Finding the biaxial strain in its plane that gives HfSnSe2S2 (single layer) a chosen mean nearest-neighbour distance

We asked at which biaxial strain in its plane the mean nearest-neighbour distance of HfSnSe2S2 (single layer) reaches 2.6111 Å, to within 0.0010 Å, and answered this with PBE calculations in VASP. Runs could be performed only at -1.6, -0.8, 0, +0.8 and +1.6 %.

Starting at 0 %, we obtain 2.6228 Å. Our value is too high. We know that stretching a crystal usually moves its atoms apart, so the next setting to try is −0.8 %, and it yields 2.6173 Å. Fitting a straight line to the last two points gives an estimate of about −1.70 %. The next run is at the nearest available setting, −1.6 %, and gives 2.6116 Å. This is within the tolerance, so the search is complete.

For reference, every run discussed so far is collected in the following table in the order it was made.

```
strain (%)  mean nearest-neighbour distance (Å)
0                                        2.6228
−0.8                                     2.6173
−1.6                                     2.6116
```